### Searching crystals that contain lutetium for a given minimum direct gap

Find which of 10 crystals that contain lutetium has a minimum direct gap within 0.1 eV of 4.6 eV. Each candidate is calculated in turn, using PBE in Elk. Before these calculations, the structures were relaxed with PBEsol. The table gives the known mean atomic mass of each candidate.

| candidate | mean atomic mass (u) |
|---|---|
| LuYO3 (P3m1) | 62.37 |
| NaLu2AgO4 (I-4m2) | 68.10 |
| NaLiLu2O4 (I-4m2) | 55.48 |
| La2LuYO6 (P3m1) | 63.77 |
| LuTaO4 (P-4m2) | 69.99 |
| LuAlP2 (P3m1) | 65.97 |
| LuZnAgP2 (P3m1) | 82.03 |
| LaLuO3 (P3m1) | 72.38 |
| Lu2AlGaO6 (R3) | 54.26 |
| Na3LuCdSe4 (P-43m) | 74.69 |

Earlier results for crystals that contain lutetium show that those with a higher mean atomic mass mostly have a smaller minimum direct gap. This guides the choice.

The calculation for LuYO3, taken first, gives 4.4 eV. The value is too low. Moving to a lower mean atomic mass, NaLiLu2O4 (55.48 u) gives 4.1 eV. The result for NaLiLu2O4 moved away from the target, against the rule of thumb, so the mean atomic mass is not all that counts. The search continues. Since the value falls short of the target, we choose a lower mean atomic mass: Lu2AlGaO6 (54.26 u), which gives 4.6 eV. We have found the crystal matching 4.6 eV, after three runs.